Runs with PBE in FLEUR MaX-R8.1 were used to locate the strain along [111] under uniaxial stress at which the band gap of AlB3N4 (P-43m) equals 3.542 eV to within 0.008 eV. Runs are restricted to the following settings: 0, +1.5, +3 and +4.5 %.

The first run, at +4.5 %, gives 3.449 eV. The opening run was at the limit of the settings and gave too low a value. All other settings are therefore on the same side, and +3 % came next. It returned 3.492 eV.

Linearly, the last two runs point to about +1.3 %. The nearest setting is +1.5 %, and the calculation there gives 3.547 eV. The value is acceptably close to 3.542 eV, so no further runs are needed.